Target: a band gap of 3.578 eV for ZrO2 (P4_2/nmc), within 0.020 eV. Setting: strain along [110] under uniaxial stress. Method: LDA in CP2K. Calculations are available only at 0, +1.2, +2.4 and +3.6 %.

The search begins at 0 %, with a result of 3.950 eV. The search began at an end of the available settings. That result exceeds the target. The next candidate is +2.4 %, on the only side left. It yields 3.712 eV. A straight line through the last two runs reaches the target at about +3.8 %. The nearest available setting is +3.6 %. It gives 3.580 eV. The result lies within the tolerance. The search ends after three runs.